Among 15 films that contain iron, one is sought whose maximum atomic spin moment equals 2.3 μB, to within 0.1 μB. Candidates are calculated one after another with AM05, using SIESTA. The crystal structures used in these calculations had previously been relaxed with PBEsol.

For each candidate the density of states near the Fermi level is known from prior calculations, as set out below.

| candidate | crystal structure | film | DOS within 0.2 eV of the Fermi level (states/eV per atom) |
|---|---|---|---|
| FeNi3(111) | – | 8 Å, Ni at the surface | 0.844 |
| Fe2O3(0001) | R-3c | 6.6 Å | 0.801 |
| LaFeGe3(100) | I4mm | 4.3 Å | 0.799 |
| MnFeTe2(10-10) | P-3m1 | 3.5 Å | 1.182 |
| Fe4Ni(100) | C2/m | 5.7 Å | 1.093 |
| Fe2Co3Ni3(111) | – | 8 Å, Co at the surface | 1.010 |
| FeCo(001) | – | 8 Å, Fe at the surface | 1.407 |
| AlIn2Fe4(001) | – | 10 Å, In at the surface | 0.753 |
| VAlFeCo(110) | F-43m | 4.0 Å | 0.872 |
| FeCo3(001) | C2/c | 6.1 Å | 1.015 |
| FePt(110) | P4/mmm | 7.6 Å | 1.129 |
| Fe2Ni3Pt3(111) | – | 8 Å, Pt at the surface | 0.811 |
| FeCo2Ni3(110) | P4mm | 6.9 Å | 1.270 |
| Al3Fe4(001) | – | 10 Å, Al at the surface | 0.760 |
| FeNiAs2(11-20) | – | 7 Å, Fe at the surface | 0.771 |

Among films that contain iron, previous calculations indicate that a higher density of states near the Fermi level generally accompanies a larger maximum atomic spin moment. The search is directed accordingly.

The first calculation concerns FeNi3(111) and yields a maximum atomic spin moment of 2.9 μB. Since the value exceeds the target, the search turns to a crystal with a lower density of states near the Fermi level, namely AlIn2Fe4(001) (0.753 states/eV per atom). The result is 2.3 μB. The value lies within the tolerance of the target, and the crystal sought has been identified after two runs.